A screen of point defects in crystals that contain ruthenium by maximum gap near the Fermi level

Here the question is which of 9 point defects in crystals that contain ruthenium gives a maximum gap near the Fermi level of 1.47 eV. A deviation of 0.03 eV is allowed. The maximum gap near the Fermi level is calculated candidate by candidate, using PBEsol in the unnamed code. Earlier calculations give the distance to the site's neighbours of each candidate. The table lists them.

```
candidate,crystal structure,defect,mean distance to neighbours (Å)
RuP3,P-1,"Te-doped, cell of 48 atoms",2.457
LaSc2RuO6,R3,25% Zr,2.105
RuP4,P-1,"Co-doped, cell of 30 atoms",2.297
RuSi,P2_13,"Os-doped, cell of 32 atoms",2.691
RuPSe,P2_1/c,8.33% Te,2.528
RuS2,Pa-3,"Se-doped, cell of 48 atoms",2.367
RuTeSe,Pmn2_1,"As-doped, cell of 24 atoms",2.525
Ba2LaRuO6,R-3,"Cl-doped, cell of 30 atoms",2.393
Al2Ru,Fddd,6.25% Si,2.608
```

Among point defects in crystals that contain ruthenium, a larger distance to the site's neighbours mostly goes with a smaller maximum gap near the Fermi level. Earlier results show this. We use it to pick the next candidate. The search begins with Co-doped RuP4. The maximum gap near the Fermi level is 0.34 eV. The result is below the target. A crystal with a smaller distance to the site's neighbours is needed. LaSc2RuO6 with 25% Zr has a distance to the site's neighbours of 2.105 Å, and it gives 1.48 eV. This crystal meets the target of 1.47 eV. The search is complete.